Calculations with CHGNet 0.3.0 in the chgnet package are used to determine the pressure at which AgW3 (Cmmm) has a density of 16.868 g/cm³, within 0.010 g/cm³. Because the runs were restricted to 0, 1.5, 3 and 4.5 GPa, intermediate settings are not considered here.

A first calculation is made at 0 GPa and gives 16.573 g/cm³.
Given that pressure raises the density, and that the present value is too low, the setting 3 GPa follows. Its result is 16.763 g/cm³.
From a straight line through the latest two points, the target is expected at about 4.7 GPa. The next run therefore uses 4.5 GPa, the closest available setting, and yields 16.864 g/cm³.
That value is acceptable, and the search is complete.

A complete record of the runs, in the order they were made, is given below.

| pressure (GPa) | density (g/cm³) |
|---|---|
| 0 | 16.573 |
| 3 | 16.763 |
| 4.5 | 16.864 |